## Finding the strain along [010] under uniaxial stress that gives WMoO6 (P2_1) a chosen density

The goal is a density of 5.625 g/cm³ for WMoO6 (P2_1), with a tolerance of 0.020 g/cm³. We vary the strain along [010] under uniaxial stress and calculate each case with PBEsol in GPAW. Only a fixed set of settings can be run: -2.25, -1.5, -0.75 and 0 %.

The first run, at -1.5 %, gives 5.720 g/cm³.
Here the result is too high. Since stretching a crystal usually lowers its density, we can tell where to look rather than guess. The next run uses 0 %, and it yields 5.596 g/cm³.
With the target between the results at -1.5 % and 0 %, the obvious next step is -0.75 %. It yields 5.671 g/cm³.
No available setting meets the target. Between the neighbours -0.75 % and 0 % the result crosses 5.625 g/cm³, but both miss it by more than the tolerance. The nearer one is 0 %, which gives 5.596 g/cm³. Drawing a straight line between them, we would expect the target at about -0.29 %.